# Effective electron mass among single layers

Problem: find one of 11 single layers with an effective electron mass of 0.204 mₑ, allowing 0.020 mₑ. Calculations use PBEsol in GPAW, one candidate at a time. Values of minimum direct gap for the candidates, known from earlier calculations, are given in the table.

```
candidate	minimum direct gap (eV)
CdBiS2Cl	1.249
Mg2Br3F	2.339
PbS	1.519
PbSb2Te4	0.988
MgH2O2	3.353
W3MoTe8	1.192
Sb2AsPO8	3.436
Ba3ICl5	4.984
ZnBiSbTe4	0.807
BaSb2Te4	1.199
GaSBr	1.482
```

Among single layers, a larger minimum direct gap mostly goes with a larger effective electron mass, according to earlier results. The search uses this rule.

Start with GaSBr. The result is 0.639 mₑ. This result is too high. A crystal with a smaller minimum direct gap is tried next. That is ZnBiSbTe4, with a minimum direct gap of 0.807 eV. It gives 0.213 mₑ. This crystal is the one sought, and the search ends.